## Tuning the mean nearest-neighbour distance of PtRu9 (P-6m2) by shear strain between [1-100] and [11-20]

At which shear strain between [1-100] and [11-20] does the mean nearest-neighbour distance of PtRu9 (P-6m2) reach 2.6083 Å, within 0.0007 Å? Calculations with PBEsol in VASP 6.6.1 answer this. Calculations can be done at 0, +1.8, +3.6 and +5.4 % and at no other setting.

At 0 %, the first run gives 2.6182 Å. A value that is too high at the outermost setting leaves a single direction open. The search therefore continues with +3.6 % and obtains 2.6080 Å. The result lies close enough to 2.6083 Å, so the search stops after two runs. Between the runs, an interpolation gives about +3.49 % as the setting for exactly 2.6083 Å.